The task in this entry is to find the pressure at which the volume per atom of K2GaBO4 (F-43m) comes to 12.808 Å³, with a tolerance of 0.040 Å³. I use r2SCAN in VASP. I can only run calculations at the following settings: 0, 2.5, 5 and 7.5 GPa.

Beginning with 5 GPa, I get 13.010 Å³. The value so far is too high. Since pressure lowers the volume per atom, I move to 7.5 GPa, which gives 12.792 Å³. This meets the target of 12.808 Å³ within the tolerance, so no further run is needed.